Goal: find the share of Se replaced by S at which the density of HgSe (zinc blende) reaches 7.55 g/cm³, within 0.02 g/cm³. Calculations with PET-MAD-S 1.6 in UPET 0.3.1 are used to answer this. Only 0, 25, 50, 75 and 100 % are available as settings for the runs.

The search starts at 25 %, which gives 7.71 g/cm³. Above target so far. To find out which way to go, the next run is at 0 % and gives 7.79 g/cm³. From the last two runs, a linear estimate gives roughly 75 %. The closest setting that can be run is 75 %, and it yields 7.51 g/cm³. Results at 25 % and 75 % fall on either side of the target, so the search moves to 50 %, between them, and gets 7.61 g/cm³. No setting meets the tolerance. 50 % and 75 % are neighbours and bracket 7.55 g/cm³, yet both miss. The nearer one is 75 %, with 7.51 g/cm³. Linear interpolation puts the target at roughly 65 %.

Runs so far, in chronological order:

```
share replaced (%)	density (g/cm³)
25	7.71
0	7.79
75	7.51
50	7.61
```